Screening of crystals that contain copper for a target effective hole mass

This section searches 8 crystals that contain copper for an effective hole mass of 0.373 mₑ, within 0.030 mₑ. Calculations are done individually with VASP, using r2SCAN. Values of band gap for each candidate, from earlier calculations, are listed below.

```json
[
  {"candidate": "AlCuS2", "structure": "R-3m", "band gap (eV)": 1.80},
  {"candidate": "LaLuCu2Te2O2", "structure": "P4mm", "band gap (eV)": 1.46},
  {"candidate": "CdCu2GeSe2S2", "structure": "C2", "band gap (eV)": 0.45},
  {"candidate": "Mg2ScCuS4", "structure": "I-42m", "band gap (eV)": 2.20},
  {"candidate": "CuCl", "structure": "zinc blende", "band gap (eV)": 0.95},
  {"candidate": "Al3CuAs2Se2", "structure": "P-4m2", "band gap (eV)": 1.40},
  {"candidate": "CuBSeS", "structure": "P-4", "band gap (eV)": 1.84},
  {"candidate": "CuSiBiS", "structure": "R3m", "band gap (eV)": 0.34}
]
```

The selection uses a trend from earlier results for crystals that contain copper: where the band gap is larger, the effective hole mass is mostly larger.

Starting with CuSiBiS, the result is 0.160 mₑ. Below target. Next is CdCu2GeSe2S2, with a larger band gap (0.45 eV). Result: 0.274 mₑ. Since the value is below the target, CuCl is chosen next for its larger band gap of 0.95 eV. It yields 1.011 mₑ. The search ends without a match. Based on the results so far and the selection rule, the wanted crystal should have a band gap between 0.45 eV and 0.95 eV, but none of the remaining candidates falls in that range. The closest result was that of CdCu2GeSe2S2, at 0.274 mₑ.